Exercise: searching crystals that contain indium for a wanted elastic constant C33

The task is to find, among 10 crystals that contain indium, a crystal whose elastic constant C33 is 423 GPa. A deviation of 20 GPa is allowed. The calculations use SevenNet-l3i5+D3(BJ) in SevenNet 0.13.0, one crystal after another. Each candidate's formation energy is known from earlier calculations and is shown in the table.

```
candidate	structure	formation energy (eV/atom)
NbInSiGeO8	I-4m2	-2.14
GaInSe2	P-6m2	-0.50
GaInS2	P-6m2	-0.64
ScInO3	R3m	-2.55
Zn3In2Te6	P3m1	-0.30
GaIn4P5	I-4	-0.22
YSc5In2N8	R3m	-1.51
GaInSeS	P-6m2	-0.58
GaInTe2	P-6m2	-0.29
GaInCu2O4	P-6m2	-1.20
```

Among crystals that contain indium, a higher formation energy mostly goes with a lower elastic constant C33. This is known from earlier results, and it guides our choice.

The first candidate is Zn3In2Te6. Its elastic constant C33 comes out as 70 GPa. The value is below the target. The next candidate should have a lower formation energy. We take NbInSiGeO8, whose formation energy is -2.14 eV/atom. The result is 425 GPa. This crystal is the one we were looking for.